# Finding the pressure at which SnH20Se2C8Cl4 (P2_1/c) attains a chosen effective electron mass

I sought the pressure at which the effective electron mass of SnH20Se2C8Cl4 (P2_1/c) reaches 1.78 mₑ within 0.01 mₑ, using r2SCAN+D3(BJ) calculations in VASP 6.6.1. Calculations can be carried out only at the following settings: 0, 0.5, 1 and 2 GPa.

The first run, at 0 GPa, gave 1.74 mₑ. My first run, at an end of the range of settings, fell short of the target. With every remaining setting on one side of it, I continued with 1 GPa and obtained 1.83 mₑ. A linear estimate from the last two runs places the target near 0.44 GPa. I therefore ran at 0.5 GPa, the closest setting available, and obtained 1.78 mₑ. This lies within the tolerance around the target of 1.78 mₑ, so I ended the search after three runs.

The complete sequence of runs described above is listed in the following table.

| pressure (GPa) | electron mass (mₑ) |
|---|---|
| 0 | 1.74 |
| 1 | 1.83 |
| 0.5 | 1.78 |